For BiSbTeSe2 (R3m), the biaxial strain in the (0001) plane is sought at which the density equals 7.107 g/cm³ to within 0.008 g/cm³. The calculations use PET-OMat-S+D3(BJ) in UPET 0.3.1. Runs can be carried out at the following settings only: -1.5, -0.75, 0, +0.75 and +1.5 %.

At 0 %, the first calculation yields 7.017 g/cm³. As stretching a crystal usually lowers its density, and the present result is too low, the setting −1.5 % lies on the appropriate side. Its run gives 7.106 g/cm³. This meets the target: at −1.5 %, the value is 7.106 g/cm³. In all, two runs were made.